### Tuning the mean nearest-neighbour distance of Na3Sb (P6_3/mmc) through the thickness of a film with (0001) faces

For Na3Sb (P6_3/mmc), where does the mean nearest-neighbour distance hit 3.0689 Å, to within 0.0030 Å, as we vary the thickness of a film with (0001) faces? We find out with PBE in VASP. Now, runs can be done at 4.8, 9.5, 14.3 and 19.1 Å, but not at any other setting.

Our opening run at 14.3 Å yields 3.1200 Å.

Too high, but one run alone doesn't show the direction, so we try 19.1 Å next and get 3.1248 Å.

Wrong direction, so we turn around and try 4.8 Å, which gives 3.0670 Å.

So we have hit the target of 3.0689 Å within the tolerance, and it took three runs in total.

Below, the runs we just went through are gathered into a single table, kept in the order they were done.

| thickness (Å) | mean nearest-neighbour distance (Å) |
|---|---|
| 14.3 | 3.1200 |
| 19.1 | 3.1248 |
| 4.8 | 3.0670 |